Picking one of the films with (110) faces by its work function

Here is our question. Which of 8 films with (110) faces has a work function of 4.691 eV, within 0.010 eV? We calculate the work function for one candidate at a time, using PBEsol in VASP. Here is a table of the mean nearest-neighbour distance for all candidates. The values come from earlier calculations.

| candidate | crystal structure | film | mean nearest-neighbour distance (Å) |
|---|---|---|---|
| CoNiPd(110) | I4mm | 3.7 Å | 2.35 |
| Co3Ni2Ru(110) | Pmmm | 6.1 Å | 2.43 |
| FeSi(110) | CsCl type | 13.5 Å | 2.33 |
| Al2CoAg(110) | P4/mmm | 6.1 Å | 2.51 |
| Al2CoRu(110) | P4/mmm | 4.1 Å | 2.43 |
| NiIrSi2(110) | Pmm2 | 8.9 Å | 2.33 |
| Mn2Fe3Rh5(110) | – | 10 Å, Mn at the surface | 2.53 |
| Mn2ZnAl(110) | P4/mmm | 7.7 Å | 2.55 |

The mean nearest-neighbour distance is a good guide here. For films with (110) faces, earlier results show that a larger mean nearest-neighbour distance mostly means a smaller work function. We choose candidates with this in mind. First we calculate Co3Ni2Ru(110). The result is 5.186 eV. The result is above what we want. We turn to Mn2ZnAl(110), which has a larger mean nearest-neighbour distance of 2.55 Å. Its calculation gives 4.423 eV. A linear estimate from the last two results places the target near a mean nearest-neighbour distance of 2.51 Å. The closest remaining candidate is Al2CoAg(110), at 2.51 Å, giving 4.783 eV. By a straight line through the last two points, the target lies near 2.52 Å in mean nearest-neighbour distance. Mn2Fe3Rh5(110) (2.53 Å) is nearest and gives 4.693 eV. This crystal fits. The search is over.